**Reaching a target band gap in ZnSiO3 (R32) by varying the biaxial strain in the (0001) plane**

The question addressed by these HSE06@PBE calculations in GPAW is at which biaxial strain in the (0001) plane the band gap of ZnSiO3 (R32) equals 5.44 eV, within a tolerance of 0.01 eV. All crystals were first relaxed with PBEsol, and the calculations were then performed on the relaxed structures. Only the settings -1.5, -1, -0.5 and 0 % were available for the runs.

The search begins at 0 %, with a result of 5.27 eV.

The opening run sat at one end of the available settings, and the value it produced was too low. The remaining candidates all lie on one side, so -1 % comes next. Its result is 5.43 eV. The value is close enough to the target, and the search ends after two runs.